The aim is to find a crystal among 11 sheets that contain sulfur whose interlayer binding energy is 0.0673 J/m², accurate to 0.0070 J/m². Candidates are run one at a time with LDA in GPAW. Earlier calculations give the following layer spacings for the candidates.

| candidate | form | layer spacing (Å) |
|---|---|---|
| GeSeS | turned 180°, S over Se | 6.5590 |
| NbS2 | parallel, S over S | 6.3002 |
| TaS2 | parallel, S over Ta | 5.9237 |
| SnS2 | parallel, S over S | 6.5643 |
| ZrS2 | turned 180°, S over a deeper S | 5.7419 |
| Ga2SeS | parallel, S over Ga | 7.7152 |
| WTeS | turned 180°, S over W | 6.4715 |
| WS2 | parallel, S over W | 6.0544 |
| HfSeS | turned 180°, Se over Hf | 5.9494 |
| WSeS | parallel, S over Se | 6.9566 |
| In2SeS | parallel, S over Se | 8.8579 |

For sheets that contain sulfur, previous results suggest that the interlayer binding energy is usually lower when the layer spacing is larger. This steers the search.

1. The search begins with TaS2, giving 0.2440 J/m².
2. The result is too high. Choosing a larger layer spacing, we take In2SeS, whose layer spacing is 8.8579 Å, and get 0.0674 J/m².

That matches the target of 0.0673 J/m², and the search stops after two runs.